The Fermi velocity of ZnCu (R-3m) depends on the biaxial strain in the (0001) plane. Which biaxial strain in the (0001) plane gives 11.95 ×10⁵ m/s, within 0.01 ×10⁵ m/s? r2SCAN calculations in the unnamed code are used to find out. Before these calculations, all structures had been relaxed with PBEsol. Runs are available only at 0, +0.75, +1.5 and +2.25 %.

Starting at 0 % gives 12.03 ×10⁵ m/s. The first run sat at an extreme setting and came out too high. That leaves settings on one side only. +1.5 % is next. It gives 11.99 ×10⁵ m/s. The last step moved toward the target but stopped short. A run further on, at +2.25 %, gives 11.95 ×10⁵ m/s. This meets the target of 11.95 ×10⁵ m/s. No further runs.